Calculations with LDA in SIESTA determine the biaxial strain in the (0001) plane at which the volume per atom of Ga4TeSeS2 (P3m1) comes to 23.3 Å³, within 0.1 Å³. The accessible settings are limited to -3, -2, -1 and 0 %.

At 0 %, the first result is 23.6 Å³. The current value is too high. It is known that stretching a crystal usually gives it more volume, so the search moves to −1 % and obtains 23.3 Å³. The target 23.3 Å³ is met within the tolerance, which ends the search after two runs.